For AlGa2InSb4 (Cm), the pressure is to be found at which the mean nearest-neighbour distance equals 2.58 Å within 0.01 Å. To this end, a series of calculations is performed in Quantum ESPRESSO with PBEsol. Runs were possible at 0, 1.5, 3, 4.5 and 6 GPa only, and the discussion below is confined to these settings.

At 3 GPa, the initial calculation yields a value of 2.62 Å. At 4.5 GPa, the calculation gives 2.60 Å. This setting was selected because the preceding value was too high and because pressure usually brings the atoms closer together. Linear estimation from the two latest runs suggests a setting of about 6.0 GPa. The nearest available choice, 6 GPa, is calculated next and yields 2.58 Å. The result agrees with the target of 2.58 Å to within the tolerance, so no further runs are required.